The aim of this experiment is to find the biaxial strain in its plane at which InSbTeSe2 (single layer) has a maximum zone-centre phonon frequency without LO shift of 187.67 cm⁻¹, with a tolerance of 0.50 cm⁻¹. The runs use PBEsol in GPAW 26.7.0. Within this protocol, a run can be made at each of 0, +0.5, +1 and +2 %, and at no setting outside this list.

The first run, at 0 %, gives 192.78 cm⁻¹.

The value obtained at the extreme setting used first is too high. This leaves only the settings on one side to be examined, beginning with +0.5 %, for which the calculation gives 190.14 cm⁻¹.

Assuming a straight-line dependence through the last two runs, the target would be met at about +0.97 %. At +1 %, the nearest available setting, the result is 187.58 cm⁻¹.

The result lies close enough to the target of 187.67 cm⁻¹, and the search stops after three runs.